Finding the biaxial strain in the (110) plane that gives Ag (fcc) a desired density

To find out which biaxial strain in the (110) plane gives Ag (fcc) a density of 10.247 g/cm³, within 0.020 g/cm³, we carry out a series of MS-B86bl calculations in VASP. Calculations are available only at the following settings: -1.5, -0.75, 0, +0.75 and +1.5 %.

The search opens with a run at 0 %, which gives 10.422 g/cm³. The value so far is too high. Since stretching a crystal usually lowers its density, the next setting to try is +0.75 %, which gives 10.341 g/cm³. The last two runs, joined by a straight line, suggest about +1.62 %. We therefore try +1.5 %, the nearest available setting, which gives 10.249 g/cm³. That is close enough to the target of 10.247 g/cm³, and the search stops.